Task: among 8 crystals of space group R-3m that contain antimony, find one with a mean nearest-neighbour distance of 3.07 Å, within 0.02 Å. Each candidate is calculated separately with PBEsol in VASP.

For every candidate, the mean atomic mass is already available:

| candidate | mean atomic mass (u) |
|---|---|
| GdYSb2 | 122.42 |
| GeSb2Te2Se2 | 104.18 |
| NaSbO2 | 44.19 |
| Ba2SbCl | 107.97 |
| Mg6Sb3As | 58.60 |
| Ag2Sb | 112.50 |
| AlIn4Sb4As | 104.82 |
| V3Sb2 | 79.27 |

In earlier results for crystals of space group R-3m that contain antimony, crystals with a higher mean atomic mass mostly show a larger mean nearest-neighbour distance. That is the rule used here to select candidates.

1. We start with Mg6Sb3As. Its mean nearest-neighbour distance comes out as 2.73 Å.
2. Too low. A higher mean atomic mass is needed, so V3Sb2 (79.27 u) is next, giving 2.64 Å.
3. The result for V3Sb2 moved away from the target, against the rule of thumb, so mean atomic mass is not all that counts. The search goes on. With the value below the target, Ag2Sb is chosen for its higher mean atomic mass of 112.50 u. It yields 2.86 Å.
4. The result is too low, so the search moves to a higher mean atomic mass. For GdYSb2, with 122.42 u, the value is 3.07 Å.

This crystal matches the target of 3.07 Å within the tolerance, so it is the one we were looking for.